The question for this entry: at which biaxial strain in the (0001) plane does the density of Si7Ge (R3m) reach 2.933 g/cm³, within 0.009 g/cm³? We answer it with PET-OMAD-S calculations in UPET 0.3.1. Runs are possible only at -4.5, -3, -1.5 and 0 %.

Our first setting is 0 %. It gives 2.751 g/cm³. The value so far is too low. Since stretching a crystal usually lowers its density, the next setting to try is -1.5 %, which gives 2.811 g/cm³. Drawing a straight line through the last two points puts the target near -4.5 %. So we go to -4.5 %, which gives 2.937 g/cm³. This is close enough to the target of 2.933 g/cm³, and the search stops after three runs.